The question is which of 12 crystals of 5 elements has a mean nearest-neighbour distance of 2.52 Å, within 0.03 Å. I calculate the mean nearest-neighbour distance with r2SCAN in the unnamed plane-wave code, one candidate at a time.

For each candidate I already have the mean atomic mass:

```
candidate              mean atomic mass (u)
LiNb2AgN3F3 (C2)                         40
Cs2InAgBr3Cl3 (Fmm2)                     83
CsRbK2Nb4O12 (I4/mmm)                    43
Ag3TeC3S2N3 (Cm)                         49
KLaZrTiO6 (P2/m)                         41
YSc8Ga2BiN12 (C2/m)                      40
BaSrTiPbO6 (Pmm2)                        58
Nb3Pt3Si2GeSn (Pm)                      111
Zn4SiGeSn2O12 (R3)                       40
Ga2In2Bi2SbAs (R3m)                     123
TaVMo8Si3Ge3 (C2)                        81
CdAgAuSiS4 (I-4)                         72
```

I picked the candidate using earlier results for crystals of 5 elements, where the mean nearest-neighbour distance is mostly larger when the mean atomic mass is higher.

For CsRbK2Nb4O12, the first candidate, I get 2.18 Å. Below the target, so next comes CdAgAuSiS4, whose mean atomic mass is higher at 72 u. It gives 2.29 Å. That is too low, so the next candidate should have a higher mean atomic mass. I chose TaVMo8Si3Ge3, whose mean atomic mass is 81 u. It gives 2.53 Å. That matches the target of 2.52 Å, and the search ends after three runs.